The aim is to find the share of Se replaced by S at which Ti5Se4 (I4/m) has a density of 4.22 g/cm³, within 0.08 g/cm³. The density is calculated with PET-OMAD-S in UPET. Calculations are available only at 0, 25, 50, 75 and 100 %.

The search begins at 75 %, with a result of 4.69 g/cm³.

This lies above the target, and the direction is not yet known. The second run, at 50 %, gives 5.11 g/cm³.

Reversing the direction, the next run at 100 % gives 4.26 g/cm³.

The target value 4.22 g/cm³ is reached within the tolerance, which ends the search.